## Search over biaxial strain in the (010) plane for a chosen volume per atom of LuGaAsP (Pmm2)

This search determined the biaxial strain in the (010) plane at which the volume per atom of LuGaAsP (Pmm2) equalled 26.16 Å³ within 0.05 Å³, using PET-OMat-S in UPET. Only the settings -1.6, -0.8, 0, +0.8 and +1.6 % were open to calculation.

The first run, at 0 %, gave 26.59 Å³. The result up to this point was too high. Because stretching a crystal usually gives it more volume, the setting was changed to -1.6 %. This gave 26.14 Å³. This was within the tolerance, and the search ended.